The aim is the biaxial strain in the (001) plane at which CoNi2IrSi4 (Pm) has a strain normal to the plane of −1.3 % (tolerance 0.3 %). Runs were done with PBEsol in VASP. The setting can only take the values -3, -1.5, +1.5 and +3 %.

At +3 % the result is −2.8 %. The last value is too low, and a crystal that is stretched in a plane usually gets thinner across it. The next setting is therefore −1.5 %, with a result of 1.5 %.

From a linear estimate the target lies at about +1.4 %, so next is +1.5 %, the closest available. It gives −1.4 %. This meets the target within the tolerance. Total: three runs.